# Finding the biaxial strain in the (001) plane that gives Ge (diamond) a chosen mean nearest-neighbour distance

This section searches for the biaxial strain in the (001) plane that gives Ge (diamond) a mean nearest-neighbour distance of 2.4750 Å, within 0.0020 Å, using LDA in GPAW 26.7.0. The workflow can run calculations only at 0, +1.2, +2.4 and +3.6 %.

The search begins with a run at 0 %, which gives 2.4386 Å. The current value is too low. Since stretching a crystal usually moves its atoms apart, the next setting has to lie on the side that corrects this, which is +2.4 %. It gives 2.4625 Å.

Drawing a straight line through the last two results, we expect the target near +3.7 %. We run the closest available setting, +3.6 %, and get 2.4745 Å. With that, the target is reached within the tolerance and the workflow stops.